## Finding a target minimum direct gap among crystals that contain zinc

We look for a crystal with a minimum direct gap of 1.966 eV, allowing 0.100 eV, among 10 crystals that contain zinc. One candidate at a time is calculated with PBE0@PBE in GPAW 26.7.0. The crystal structures were relaxed beforehand with PBE, a different method from the one used for the values here. The table below lists each candidate with its mean atomic mass, which is known in advance.

| candidate | structure | mean atomic mass (u) |
|---|---|---|
| ZnAl2S4 | spinel | 35 |
| Zn2Al3GaO8 | Cm | 29 |
| Zn4HgTe5 | Imm2 | 110 |
| Zn3SiO5 | P4/nmm | 34 |
| ZnPbSeS | Pmm2 | 96 |
| MgZn5O6 | P31m | 37 |
| Zn2TeSe | R3m | 84 |
| ZnCd2Te2S | Cm | 96 |
| Zn3CdSe2S2 | P3m1 | 66 |
| ZnBe3O4 | Amm2 | 20 |

For crystals that contain zinc, previous results suggest a simple guide: where the mean atomic mass is higher, the minimum direct gap is mostly smaller. The candidates are picked with this in mind.

The first candidate is ZnBe3O4, with a minimum direct gap of 6.257 eV.

Since the result lies above the target, we turn to a crystal with a higher mean atomic mass. This is Zn4HgTe5, at 110 u, and it gives 1.994 eV.

This crystal meets the target of 1.966 eV, and the search stops after two runs.